Which of 10 crystals of four elements has a minimum direct gap of 2.2 eV, within 0.1 eV? We calculate the minimum direct gap for one candidate at a time, with PBEsol in VASP.

Earlier work gives us the volume per atom for all candidates. The table collects them.

| candidate | volume per atom (Å³) |
|---|---|
| Sr2CaMoO6 (Fm-3m) | 13.90 |
| Ca2Zn2SeS3 (P3m1) | 25.35 |
| Zr2HfTiO8 (P2) | 13.38 |
| MgHfTiO5 (Amm2) | 12.21 |
| Sr2ScNbO6 (Amm2) | 13.26 |
| Ba2NbBiO6 (I4/m) | 15.46 |
| NbZn2AsO7 (C2/m) | 12.70 |
| Zn2AlIn3O8 (R-3m) | 11.93 |
| SrYGaO4 (I4mm) | 12.40 |
| RbHfAgTe3 (P2_1/m) | 31.28 |

Among crystals of four elements, a larger volume per atom mostly goes with a smaller minimum direct gap, as earlier results show. This guides our next pick.

The first candidate is RbHfAgTe3. Its minimum direct gap comes out as 0.2 eV. We need a higher value, so we move to a smaller volume per atom. Ba2NbBiO6 has 15.46 Å³ and gives 2.2 eV. This is the crystal we are looking for, so the search ends.